Which of 10 crystals that contain tin has a band gap of 1.7 eV, within 0.1 eV, is settled here by calculating the candidates one after another with LDA+U in VASP 6.6.1. The crystal structures had been relaxed beforehand with PBEsol. The mean atomic mass is already known for every candidate and is listed below.

| candidate | structure | mean atomic mass (u) |
|---|---|---|
| ZrTiSn2O6 | P4/mmm | 47 |
| ZnSnO3 | R-3 | 46 |
| SrHfTiSnO6 | Pmm2 | 53 |
| Cu2ZnSnSe4 | I-42m | 78 |
| CdSnO3 | C2/m | 56 |
| CaCu2SnSe4 | I-42m | 75 |
| MgSnO3 | C2/m | 38 |
| ZnSnO3 | Cm | 46 |
| ZnSnO3 | C2/m | 46 |
| BaSn2PbO6 | P4/mmm | 68 |

Earlier results for crystals that contain tin show that those with a higher mean atomic mass mostly have a smaller band gap. This guides the choice among the candidates. First, Cu2ZnSnSe4 is calculated, giving a band gap of 0.0 eV. With the value too low, ZnSnO3 (R-3) follows, having a lower mean atomic mass of 46 u. It gives 1.7 eV. With this result inside the tolerance, the search among crystals ends after two runs.